A search over crystals that contain oxygen for a given density

The question here is which of 14 crystals that contain oxygen has a density of 4.249 g/cm³, within 0.100 g/cm³. The density is calculated with WC in SIESTA, one candidate at a time.

The mean atomic mass of each candidate is already known and is listed below.

| candidate | mean atomic mass (u) |
|---|---|
| LaAl2BiO6 (R32) | 50 |
| Nb3VO8 (C2/m) | 38 |
| Zr2NbO6 (P-3m1) | 41 |
| BaAu2SnO4 (P-3m1) | 89 |
| BaMoO4 (I4_1/a) | 50 |
| Ba2LaPO6 (Fm-3m) | 54 |
| YVO4 (I4_1/amd) | 34 |
| LiBiO2 (R-3m) | 62 |
| Ge2N2O (Cc) | 38 |
| Ti2GeSnO8 (Cmm2) | 35 |
| LuSiO (R-3m) | 73 |
| AlGa2InO6 (R3) | 38 |
| Re3MoO12 (Pmmm) | 53 |
| La3Sc2TiO9 (Cmmm) | 47 |

Earlier results for crystals that contain oxygen show that those with a higher mean atomic mass mostly have a higher density, so I used that to guide the choice.

I started with La3Sc2TiO9, which gave 6.027 g/cm³. Too high, so the search moved to a lower mean atomic mass. The next candidate, YVO4 with 34 u, gave 4.276 g/cm³. That matches the target of 4.249 g/cm³ within the tolerance, so this is the crystal I was looking for. It took two runs to find it.